We want the shear strain between [100] and [001] at which BaHf2PbO6 (P4/mmm) has a mean nearest-neighbour distance of 2.216 Å, give or take 0.001 Å. To find it we run PBEsol calculations with VASP. Keep in mind, though, that runs are possible at 0, +1.8, +3.6 and +5.4 % and nowhere in between.

First we try 0 %. That gives 2.230 Å. The first run lay at the limit of the available settings, and its value is too high. Of the settings left, +3.6 % is taken next. The result is 2.220 Å. A straight line through the last two runs reaches the target at about +5.0 %. The nearest setting we can use is +5.4 %, and it gives 2.215 Å. That result is within the tolerance, and the search ends.